Among 10 crystals of space group R3, one with a band gap of 2.6 eV, to within 0.1 eV, is sought. Each candidate is calculated in turn with PBEsol in VASP 6.6.1.

Earlier calculations give the mean nearest-neighbour distance for every candidate, as listed below.

```
candidate    mean nearest-neighbour distance (Å)
VFeSb2O6                                    1.96
Mg2SiGeO6                                   1.85
PdPt3Te3Se5                                 2.58
Nb3AlPtMo3                                  2.57
Al4GaIn3O12                                 1.92
LiHfTiBiO6                                  2.01
Ru8Si7Ge                                    2.39
TaCr3Si4                                    2.34
Al5InN6                                     1.91
ScAl2InS6                                   2.44
```

The choice among crystals of space group R3 is guided by earlier results. Within crystals of space group R3, a larger mean nearest-neighbour distance mostly comes with a smaller band gap.

For Ru8Si7Ge, the first candidate, the band gap comes out as 0.2 eV. The result falls short of the target. VFeSb2O6, whose mean nearest-neighbour distance is smaller at 1.96 Å, follows and gives 0.0 eV. Against expectation, VFeSb2O6 gives a value further from the target. The mean nearest-neighbour distance is not the whole story, and further candidates follow. Since the value is below the target, Mg2SiGeO6 is chosen for its smaller mean nearest-neighbour distance of 1.85 Å. Its result is 4.7 eV. Linear estimation places the target at a mean nearest-neighbour distance near 1.90 Å. Among the candidates left, Al5InN6 lies nearest, at 1.91 Å, and its result is 2.9 eV. The last two results, joined by a straight line, point to a mean nearest-neighbour distance of about 1.92 Å. Al4GaIn3O12, at 1.92 Å, is the closest left and gives 2.7 eV. This crystal meets the target of 2.6 eV, so the search stops here.